The question was at which biaxial strain in the (001) plane the mean nearest-neighbour distance of InP (zinc blende) would reach 2.585 Å, within 0.001 Å. Calculations with GFN1-xTB in tblite were used to answer it. No settings other than -1, 0, +1 and +2 % could be used for the runs.

The value obtained in the first run, at 0 %, was 2.587 Å.

Because stretching a crystal usually moves its atoms apart, and the value up to this point was too high, -1 % was taken as the next setting. It yielded 2.581 Å. -1 % and 0 % were neighbouring settings, and the target of 2.585 Å lay between their results, yet neither came within the tolerance. The closer was 0 %, with 2.587 Å. A straight line between the two results reached the target at about -0.3 %.